Using MACE with MACE-MPA-0, runs for AlInSbAs (P3m1) at different values of strain along [11-20] under uniaxial stress are made until the mean nearest-neighbour distance comes within 0.001 Å of 2.620 Å. Only -3, -2, -1 and 0 % are available as settings for the runs.

Run 1, at 0 %, comes out at 2.636 Å.

Current result is too high, and stretching a crystal usually moves its atoms apart. That points to -1 %, which comes out at 2.631 Å.

Drawing a straight line through the two latest results puts the target at about -3.2 %, so -3 % is used as the nearest available setting. Result: 2.620 Å.

This meets the tolerance. Search finished.